At which strain along [0001] under uniaxial stress does the band gap of ZnS (P6_3mc) reach 1.768 eV, within 0.010 eV? I answer this question with PBE calculations in GPAW. For this question, I am limited to 0, +1.5, +3 and +4.5 %.

I start with a run at 0 % and obtain 2.023 eV.

At the extreme setting I started from, the result was too high. With just one direction left open, +3 % is next, and it gives 1.860 eV.

A linear estimate based on the last two runs gives about +4.7 %. Since +4.5 % is the nearest setting available, I run it and find 1.763 eV.

This result lies within the tolerance of the target value, so no further run is needed.

I collect every run described above in the following table, in the order in which they were made.

| strain (%) | band gap (eV) |
|---|---|
| 0 | 2.023 |
| 3 | 1.860 |
| 4.5 | 1.763 |